We want the strain along [11-20] under uniaxial stress that brings the transverse strain of SiC (R3m) to 0.20 %, allowing 0.04 % either way. Calculations with r2SCAN in VASP settle this. We can only run the calculation at -3, -1.5, +1.5 and +3 %.

At +3 %, the first run gives -0.42 %. So far the result is too low. We know that a crystal that is stretched in one direction usually shrinks across it, and that points the search toward +1.5 %. The run with +1.5 % gave -0.20 %.

A straight line through the last two runs reaches the target at about -1.2 %. The nearest available setting is -1.5 %, which gives 0.20 %. With that, the result is within the tolerance and the search is done.